The aim is to find which of 12 crystals of the Cu3Au type has a maximum zone-centre phonon frequency without LO shift of 129 cm⁻¹ within 8 cm⁻¹. Calculations with PBE in GPAW treat the candidates one after the other. Earlier calculations provide the mean nearest-neighbour distance of each candidate, listed in the following table.

```
candidate,mean nearest-neighbour distance (Å)
FeCu3,2.5871
Ag3Pt,2.8905
AlIn3,3.2756
Mg3Zr,3.1474
Fe3Ge,2.5789
ScAl3,2.9033
Cu3Si,2.5839
InAg3,2.9916
InPt3,2.8615
Li3Cu,2.7937
Fe3Si,2.5337
Fe3Sn,2.6978
```

The choice of candidates follows a trend seen in earlier results for crystals of the Cu3Au type. In these, a larger mean nearest-neighbour distance usually comes with a lower maximum zone-centre phonon frequency without LO shift.

We start with InPt3 and obtain a maximum zone-centre phonon frequency without LO shift of 173 cm⁻¹.

A larger mean nearest-neighbour distance should lower the result, so we calculate InAg3, with 2.9916 Å, and find 140 cm⁻¹.

The value exceeds the target. We therefore choose Mg3Zr, whose mean nearest-neighbour distance is larger at 3.1474 Å, and obtain 263 cm⁻¹.

Contrary to the rule of thumb, Mg3Zr takes the value further from the target. The mean nearest-neighbour distance evidently does not decide the outcome alone, and the search goes on. To bring the value down, we move to AlIn3, which has a larger mean nearest-neighbour distance (3.2756 Å). Its result is 131 cm⁻¹.

The crystal thus meets the target of 129 cm⁻¹, and no further candidate is needed.